## Finding the right thickness of a film with (001) faces for a chosen mean nearest-neighbour distance in TiSi2 (Fddd)

The task is to find the thickness of a film with (001) faces at which TiSi2 (Fddd) has a mean nearest-neighbour distance of 2.5020 Å, within 0.0030 Å, using r2SCAN calculations in the unnamed code. The calculations can only be run at a fixed set of settings: 4.2, 8.5, 12.7 and 17 Å.

At 4.2 Å, the starting point, the result is 2.4590 Å. A shortfall at the very edge of the range tells us where not to look. The search therefore continues on the one remaining side with 8.5 Å, which returns 2.4874 Å. Closer, but not close enough. Pushing on to 17 Å gives 2.5094 Å. With the target somewhere between the runs at 8.5 Å and 17 Å, a calculation at 12.7 Å follows and yields 2.5019 Å. That meets the target within the tolerance, so no further runs are needed.